The question addressed here is what biaxial strain in the (010) plane gives Ni3IrSi4 (Pm) a strain normal to the plane of 1.921 %, within 0.200 %. It is answered by a sequence of r2SCAN calculations in VASP. Calculations are available only at the following settings: -1.5, -0.75, +0.75 and +1.5 %.

The first run, at -0.75 %, gives 1.007 %.

So far the result is too low. It is known that a crystal that is stretched in a plane usually gets thinner across it. The search therefore moves to -1.5 %, which yields 1.922 %.

The deviation from the target is within the tolerance, and the search stops here.